**PdTeSe (P3m1): finding the right biaxial strain in the (11-20) plane for a target mean nearest-neighbour distance**

This search looks for the biaxial strain in the (11-20) plane that brings the mean nearest-neighbour distance of PdTeSe (P3m1) to 2.6042 Å (tolerance 0.0010 Å). Calculations use PBE+D3(BJ) in GPAW 26.7.0. The available settings are limited to -2, -1, 0, +1 and +2 %, and the answer must be sought among these.

First run at 0 %: 2.6082 Å. The value so far is too high. Since stretching a crystal usually moves its atoms apart, the next run uses −2 %, which gives 2.5990 Å. Going by a linear estimate, about −0.9 %. The nearest setting is −1 %, giving 2.6019 Å. The target of 2.6042 Å falls between the results for −1 % and 0 %, two neighbouring settings, but neither is within the tolerance. The closest is −1 %, at 2.6019 Å. A straight line between the two results reaches 2.6042 Å at about −0.6 %.